### Tuning the density of Ga4Sb2AsP (Cm) by biaxial strain in the (001) plane

The aim is to find the biaxial strain in the (001) plane that brings the density of Ga4Sb2AsP (Cm) to 5.08 g/cm³, to within 0.01 g/cm³. Calculations use SevenNet-0 in SevenNet. Any run has to use one of -1.6, -0.8, 0, +0.8 and +1.6 %.

At -0.8 %, the first result is 5.12 g/cm³.

It is known that stretching a crystal usually lowers its density. As the current value is too high, the search moves to 0 % and obtains 5.08 g/cm³.

The target of 5.08 g/cm³ is thus met within the tolerance after two runs.